# Target lattice parameter a within a set of crystals with the cubic perovskite structure

The task is to find, among 12 crystals with the cubic perovskite structure, one with a lattice parameter a of 5.38 Å within 0.07 Å. The lattice parameter a is calculated with PBEsol in VASP, candidate by candidate.

The candidates and their known mean atomic masses are listed below.

| candidate | mean atomic mass (u) |
|---|---|
| BaCuF3 | 52 |
| SiPbO3 | 57 |
| SmCuO3 | 52 |
| CsScBr3 | 84 |
| SrGeO3 | 42 |
| BaLiF3 | 40 |
| CaLiF3 | 21 |
| RbGeI3 | 108 |
| CaNbO3 | 36 |
| LaInO3 | 60 |
| BiFeO3 | 63 |
| RbBiO3 | 68 |

Among crystals with the cubic perovskite structure, a higher mean atomic mass has mostly gone with a larger lattice parameter a in earlier results, and the choice follows this.

1. Starting with LaInO3, we obtain a lattice parameter a of 4.12 Å.
2. This is too low, so next is a crystal with a higher mean atomic mass: RbGeI3, with 108 u. It gives 5.81 Å.
3. Since the value is too high, we pick CsScBr3, whose mean atomic mass is lower at 84 u. The result is 5.35 Å.

This crystal is therefore the one looked for. Search complete after three runs.